Task: among 8 crystals of space group R3m, find one with a Young's modulus of 59 GPa, within 3 GPa. Method: PBEsol. Program: the unnamed code. One candidate per run. Earlier calculations give the mean nearest-neighbour distance of each candidate. The table lists them.

| candidate | mean nearest-neighbour distance (Å) |
|---|---|
| Cu3AsSeS3 | 2.269 |
| Sn4TeSeS6 | 2.616 |
| In7Sb2As4P | 2.642 |
| Al4CdAs4Te | 2.495 |
| GaMo2C | 2.257 |
| InBAsP | 2.141 |
| MgInAsSe | 2.602 |
| MgGaInS4 | 2.432 |

For crystals of space group R3m, earlier results link mean nearest-neighbour distance and Young's modulus. A larger mean nearest-neighbour distance mostly comes with a lower Young's modulus. The choice below follows this.

Start with GaMo2C. The run gives 305 GPa.

Above the target. Next candidate: Sn4TeSeS6, with a larger mean nearest-neighbour distance of 2.616 Å. Result: 58 GPa.

This crystal is the one sought. The search ends.